Let's find the share of S replaced by Se at which the maximum zone-centre vibration frequency of LaS (rock salt) hits 240.0 cm⁻¹, within 4.0 cm⁻¹. We use VASP with r2SCAN for each run. The list of possible settings is short: 0, 25, 50, 75 and 100 %. Nothing outside that list can be run.

A first run at 75 % gives 209.9 cm⁻¹. Too low so far, and one run doesn't tell us the direction. We try 100 % next and get 180.8 cm⁻¹. A straight line through the last two runs reaches the target at about 49 %. The nearest setting we can use is 50 %, and it gives 227.7 cm⁻¹. The last step helped but didn't go far enough. At 25 %, further along, we get 242.5 cm⁻¹. That falls within the tolerance, so we are done.